## Biaxial strain in the (001) plane as a control on the density of FeCoB2 (Pmc2_1)

This search targets a density of 7.306 g/cm³, within 0.010 g/cm³, for FeCoB2 (Pmc2_1). The variable is the biaxial strain in the (001) plane, and PET-OMat-S calculations in UPET supply each value. We restrict the runs to -3.6, -2.4, -1.2 and 0 %, and no intermediate settings are computed.

We begin at 0 % and obtain 7.222 g/cm³.
The search now has a value that is too low. Because stretching a crystal usually lowers its density, it turns to -2.4 %, and this run produces 7.395 g/cm³.
A straight line through the last two runs reaches the target at about -1.2 %. The nearest available setting is -1.2 %, and it gives 7.311 g/cm³.
This meets the target of 7.306 g/cm³ within the tolerance, so no further runs are needed.